The question here is at which biaxial strain in the (0001) plane the in-plane stress of GeTe (R3m) reaches -2.0 GPa, within 0.2 GPa. We answer it with calculations using r2SCAN in VASP. Keep in mind that runs exist for -2, -1, +1 and +2 % only.

We start at +1 %, which gives 0.9 GPa.

Given that the value is too high and that more stretching needs more tensile stress, the appropriate next setting is -2 %. It yields -1.9 GPa. The result lies within the tolerance, and no further runs are needed.